Finding a crystal with a chosen elastic constant C11 among crystals of three elements

We calculate the elastic constant C11 of 10 crystals of three elements one by one with PET-OMat-S in UPET until one reaches 420.36 GPa within 10.00 GPa.

The following table shows the volume per atom of each candidate, taken from earlier calculations.

| candidate | structure | volume per atom (Å³) |
|---|---|---|
| Ti4CN2 | I4/mmm | 11.12 |
| HfAlC2 | P4/mmm | 11.46 |
| V2Ni9W | R3m | 11.46 |
| Ga4FeIr3 | Im-3m | 13.77 |
| NiPdSi4 | R-3m | 14.84 |
| ScHfMn4 | F-43m | 13.99 |
| Cu2AgN | P4/mmm | 15.76 |
| Al10NiW | P312 | 15.30 |
| Cu3TeSe | P4mm | 18.12 |
| Ti3CrN4 | P-6m2 | 9.37 |

Earlier results establish a rule that holds for crystals of three elements: as the volume per atom rises, the elastic constant C11 mostly falls. This rule steers the search.

1. The search starts at ScHfMn4, whose elastic constant C11 is 178.98 GPa.
2. Since the result is too low, the next candidate has a smaller volume per atom. We choose Ti4CN2 (11.12 Å³) and obtain 424.59 GPa.

The value lies within the tolerance, so this is the crystal in question and no further candidates need checking.